Crystals that contain tungsten screened by formation energy

Aim: to find which of 10 crystals that contain tungsten has a formation energy of −0.2849 eV/atom, within 0.0400 eV/atom. The formation energy is calculated with r2SCAN in the unnamed plane-wave code, one candidate at a time. Below is the known mean atomic mass of every candidate.

```
candidate  structure  mean atomic mass (u)
Ti2AlW      P4_2/mmc                    77
Nb2W          I4/mmm                   123
NbWMo2       Heusler                   117
TiW2CN2           Cm                    76
Ti2WMoO8          Cm                    42
Rh2WMo        P4/mmm                   121
GaWB            Cmcm                    88
TiWN2          P-6m2                    65
Pt2WMo        P4/mmm                   167
AlWSe3S         Amm2                    80
```

Earlier work on crystals that contain tungsten shows that a higher mean atomic mass is mostly found together with a higher formation energy, and this is used to direct the search.

The first candidate is Nb2W, and its formation energy comes out at −0.0287 eV/atom. This is too high, so a crystal with a lower mean atomic mass is taken next: NbWMo2, with 117 u. It gives −0.1109 eV/atom. The result exceeds the target. The next candidate therefore has a lower mean atomic mass: GaWB (88 u), which gives −0.1407 eV/atom. Since the value lies above the target, AlWSe3S is chosen for its lower mean atomic mass of 80 u. Its result is −0.4849 eV/atom. No crystal was found to meet the target of −0.2849 eV/atom. According to the rule governing the search and the values obtained so far, the required mean atomic mass lies between 80 u and 88 u, and none of the untried candidates lies within that span. Closest recorded value: −0.1407 eV/atom, for GaWB.